This page records a search for the strain along [001] under uniaxial stress at which the density of TaW3 (Ama2) comes to 17.74 g/cm³, with a tolerance of 0.01 g/cm³. All runs use EAM in LAMMPS 22 Jul 2025. Only the settings 0, +0.75, +1.5 and +2.25 % are available for runs.

The first run, at 0 %, gives 17.83 g/cm³. As stretching a crystal usually lowers its density, and the result so far is too high, +0.75 % is tried next. It yields 17.78 g/cm³.

From a straight line through the last two runs, the target should lie near +1.35 %. A run at +1.5 %, the nearest setting on offer, gives 17.74 g/cm³. That is close enough to the target of 17.74 g/cm³, and the search stops after three runs.